The question here is at which strain along [010] under uniaxial stress the volume per atom of Sr2HfTiO6 (Amm2) reaches 13.28 Å³, within 0.01 Å³, and calculations with PBE in VASP 6.6.1 are used to answer it. The calculations, however, can be carried out only at the settings -3, -2, -1 and 0 %, and the answer must therefore be sought among these values.

The first run, at 0 %, gives 13.42 Å³. It is known that stretching a crystal usually gives it more volume. With the current value too high, this fixes the side on which the search must continue, and the run with -2 % returned 13.29 Å³. With this value inside the tolerance, the search comes to an end.